## Strain along [001] under uniaxial stress and the volume per atom of WMo3Se4S4 (Cm)

The task is to find the strain along [001] under uniaxial stress that brings the volume per atom of WMo3Se4S4 (Cm) to 19.21 Å³. A deviation of up to 0.02 Å³ is accepted. We use MACE-MPA-0+D3(BJ) in MACE 0.3.16. The available settings are 0, +1.5, +3 and +4.5 %. No others can be used.

A first run at 0 % gives 19.03 Å³.

A value that is too low calls for a change of setting. Since stretching a crystal usually gives it more volume, the change went toward +1.5 %. This gave 19.20 Å³.

This matches the target within the tolerance, so the search ends after two runs.